We want the density of Ba2Cu2SbP (P-6m2) to be 5.81 g/cm³, within 0.01 g/cm³. The question is which biaxial strain in the (0001) plane gives this. Calculations with PET-OMat-S in UPET 0.3.1 answer it. Only the following settings can be computed: -1, 0, +1 and +2 %.

At 0 %, the first calculation gives 5.74 g/cm³. The value so far is too low. We know that stretching a crystal usually lowers its density. So the next setting is -1 %, on the side this points to. It gives 5.81 g/cm³. Done. The setting -1 % gives 5.81 g/cm³, which meets the target of 5.81 g/cm³.